Using r2SCAN in the unnamed code, we vary the biaxial strain in the (0001) plane for Ti (hcp) until its c-axis product of resistivity and mean free path comes to 11.7 ×10⁻¹⁶ Ω m², within 0.1 ×10⁻¹⁶ Ω m². We can run the calculations at -1.5, 0, +1.5 and +3 %, and at no other settings.

At −1.5 %, the first result is 10.4 ×10⁻¹⁶ Ω m². Starting from an extreme setting gave a value that is too low. That leaves settings on one side only, and the next run, with 0 %, gives 10.5 ×10⁻¹⁶ Ω m².

The last step went the right way but not far enough, so we go further, to +1.5 %. It gives 10.9 ×10⁻¹⁶ Ω m². The step helped but did not go far enough. At +3 %, further along, the result is 11.7 ×10⁻¹⁶ Ω m². This result is close enough to 11.7 ×10⁻¹⁶ Ω m², so we stop here.

Here is the full list of runs, kept in the order in which they were made.

```
strain (%)  c-axis product of resistivity and mean free path (×10⁻¹⁶ Ω m²)
−1.5                                                                  10.4
0                                                                     10.5
1.5                                                                   10.9
3                                                                     11.7
```